Screening crystals that contain niobium for a set value of Debye temperature

Among 13 crystals that contain niobium, one is sought whose Debye temperature equals 675.17 K to within 10.00 K. Candidates are calculated one by one with PET-OMat-S in UPET. Known values of mean atomic mass for the candidates are listed below.

```
candidate	structure	mean atomic mass (u)
NbNi6Mo	P2_1/m	67.6
TaNb2C3	P2/m	67.1
Nb2W3Mo3	R-3m	128.1
NbAl3Ni2	P4/mmm	48.5
Nb2Co3Ni	P6_3/mmc	70.2
TaNbCN	Pma2	75.0
NbW2Mo	Pmmm	139.1
TiTaNb5N7	I4mm	56.5
ZrTaNb2Si8	C222	56.9
TaNbV2CN3	P4mm	53.7
Nb3V3Ru2	R3m	79.2
TiNbVN3	P3m1	39.0
Ti2Nb3N5	I4/mmm	44.4
```

Previous results for crystals that contain niobium relate the two properties. Those with a higher mean atomic mass mostly have a lower Debye temperature, and this directs the choice.

Starting with TaNbCN, the result is 540.52 K. The value lies below the target. Next comes TiNbVN3, which has a lower mean atomic mass, namely 39.0 u, and gives 671.77 K. This crystal fulfils the condition. The search ends after two runs.